We search 10 crystals of two elements for a crystal whose longitudinal speed of sound is 5.862 km/s to within 0.100 km/s. Each candidate is calculated separately with PBE+D3, using CP2K. For each candidate, the mean nearest-neighbour distance is available from earlier calculations:

| candidate | mean nearest-neighbour distance (Å) |
|---|---|
| CdSe (zinc blende) | 2.656 |
| AlAs (zinc blende) | 2.469 |
| CdTe (zinc blende) | 2.833 |
| GaN (rock salt) | 2.130 |
| SiPb3 (P3m1) | 2.809 |
| BaSb2 (P6/mmm) | 3.260 |
| AgCl (rock salt) | 2.772 |
| SrTl (CsCl type) | 3.537 |
| GaSb (zinc blende) | 2.680 |
| CdS (zinc blende) | 2.545 |

Earlier results for crystals of two elements show that those with a larger mean nearest-neighbour distance mostly have a lower longitudinal speed of sound, and we use this to guide the choice.

First, GaN is calculated, with a result of 7.612 km/s.

The result is too high. Going to a larger mean nearest-neighbour distance leads us to CdS (mean nearest-neighbour distance 2.545 Å), with a result of 4.167 km/s.

A linear estimate from the last two results places the target near a mean nearest-neighbour distance of 2.341 Å. The nearest remaining candidate is AlAs (2.469 Å), which yields 5.840 km/s.

This matches the target of 5.862 km/s within the tolerance, so this crystal is the one we were looking for, found after three runs.